Calculations with PBE in GPAW were used to determine the biaxial strain in the (001) plane for which AlGaSe3 (C2/m) reaches a mean nearest-neighbour distance of 2.463 Å, within 0.001 Å. The available runs are restricted to -1, 0, +1 and +2 %, and intermediate settings were not computed.

The first run, at +1 %, gives 2.479 Å. So far the result is too high. Because stretching a crystal usually moves its atoms apart, the search continued with 0 % and obtained 2.471 Å.

The last two runs, joined by a straight line, suggest roughly -1.0 %, and the nearest setting we could use, -1 %, yields 2.464 Å. This lies within the tolerance around the target of 2.463 Å, so the search ends after three runs.